At which strain along [010] under uniaxial stress does ZrSnSe2S2 (C2) reach a transverse strain of 0.95 %, within 0.20 %? I worked this out with PBE calculations in VASP 6.6.1. Runs are possible at -3, -1.5, +1.5 and +3 % and at no setting in between.

The run at -3 % came first, with 1.63 %.
With the current value too high, and given that a crystal that is stretched in one direction usually shrinks across it, the sensible next step was +1.5 %. It produced -0.85 %.
A linear estimate from the last two runs gives about -1.8 %. Running at -1.5 %, the nearest setting available, gave 0.83 %.
This lands close enough to the target of 0.95 %, and the search ended after three runs.